# Finding the crystal among tungsten vacancies with the wanted defect formation energy

The task is to pick out, from 12 tungsten vacancies, one with a defect formation energy of 2.084 eV within 0.100 eV. The candidates are calculated singly with SevenNet-l3i5 in SevenNet 0.13.0.

Here is the maximum shift of a host atom of every candidate, as found in earlier calculations.

| candidate | crystal structure | defect | max. shift of a host atom (Å) |
|---|---|---|---|
| WN | wurtzite | W vacancy, cell of 35 atoms | 0.128 |
| HfWN2 | P-6 | W vacancy (site 3 of 3), cell of 35 atoms | 0.129 |
| TaWCN | Pmm2 | W vacancy, cell of 31 atoms | 0.164 |
| TaWN2 | Imm2 | W vacancy, cell of 31 atoms | 0.113 |
| CrW2MoN4 | Cm | W vacancy (site 2 of 2), cell of 23 atoms | 0.727 |
| TaWSe4 | – | W vacancy, sheet, cell of 35 atoms | 0.137 |
| WTe2 | – | W vacancy, sheet, cell of 35 atoms | 0.254 |
| Ta4Ru3W | I4/mmm | W vacancy, cell of 31 atoms | 0.188 |
| TaW | CsCl type | W vacancy, cell of 31 atoms | 0.071 |
| TaW3Si7Ge | Cm | W vacancy (site 2 of 3), cell of 35 atoms | 0.048 |
| NbW2C2N | P3m1 | W vacancy (next to 3 C and 3 N), cell of 23 atoms | 0.219 |
| WSi2 | I4/mmm | W vacancy, cell of 26 atoms | 0.050 |

Among tungsten vacancies, a larger maximum shift of a host atom has mostly gone with a lower defect formation energy in earlier results, so that is our guide here.

1. The search opens with the W vacancy in WSi2. Its defect formation energy is 2.858 eV.
2. To bring the value down to the target, we chose a crystal with a larger maximum shift of a host atom, namely the W vacancy in TaWCN at 0.164 Å. The result is 2.033 eV.

With that, we have found the crystal we wanted, and no further candidates need checking.